Which of 15 films with (100) faces that contain silicon comes to a work function of 3.09 eV, give or take 0.04 eV? To find out, PBE calculations in VASP are run for one candidate at a time.

Earlier calculations have already provided the mean nearest-neighbour distance of every candidate, summarised in the table that follows.

| candidate | crystal structure | film | mean nearest-neighbour distance (Å) |
|---|---|---|---|
| HfNiSi2(100) | Pmn2_1 | 5.8 Å | 2.4515 |
| NiPtSiGe(100) | Pmn2_1 | 3.6 Å | 2.3855 |
| Pt2SiGe(100) | Pmn2_1 | 9.1 Å | 2.4341 |
| TiSi(100) | Cmmm | 7.3 Å | 2.6288 |
| NbSiAs(100) | P4/nmm | 3.5 Å | 2.5208 |
| CaZn2Si2(100) | Imm2 | 4.1 Å | 2.6517 |
| LiYAlSi2(100) | Imm2 | 6.0 Å | 2.6205 |
| BaSi(100) | – | 8 Å, Ba at the surface | 2.9173 |
| WSiGe(100) | Cmmm | 7.0 Å | 2.5603 |
| TiPtSi2(100) | Pmn2_1 | 7.1 Å | 2.4273 |
| Mg2SiSnN4(100) | I-4 | 11.8 Å | 1.8772 |
| Co2SiGe(100) | P2_1 | 13.6 Å | 2.3371 |
| CoNiSi4(100) | Pmmn | 5.7 Å | 2.3141 |
| CoPdSi2(100) | P2_1 | 13.9 Å | 2.3843 |
| TaWSi4(100) | Cmmm | 4.6 Å | 2.5774 |

Earlier results for films with (100) faces that contain silicon show that those with a larger mean nearest-neighbour distance mostly have a smaller work function, and this guides the choice of candidates.

The search opens with CoNiSi4(100), for which the result is 4.90 eV. The value is too high, which points to a larger mean nearest-neighbour distance. The next choice, BaSi(100) at 2.9173 Å, yields 3.09 eV. The result lies within the allowed deviation from the target, and this crystal ends the search.